The biaxial strain in the (0001) plane needed for a given strain normal to the plane of Al2SeS (P-6m2)

The aim is a strain normal to the plane of 0.484 % for Al2SeS (P-6m2), within 0.090 %, by changing the biaxial strain in the (0001) plane. Each setting was calculated with r2SCAN+D4, using VASP 6.6.1. Since the calculations can only be done at -1.6, -0.8, +0.8 and +1.6 %, the question really comes down to which of these settings gets closest.

At +0.8 %, the starting point, the result is -0.425 %. The current result is too low, and a crystal that is stretched in a plane usually gets thinner across it. Putting those two together, the next setting to try was -1.6 %. It gave 0.894 %.

A linear estimate from the last two runs suggests -0.85 %. I ran the nearest available setting, -0.8 %, and got 0.507 %. That is close enough to 0.484 %, so no further runs were needed.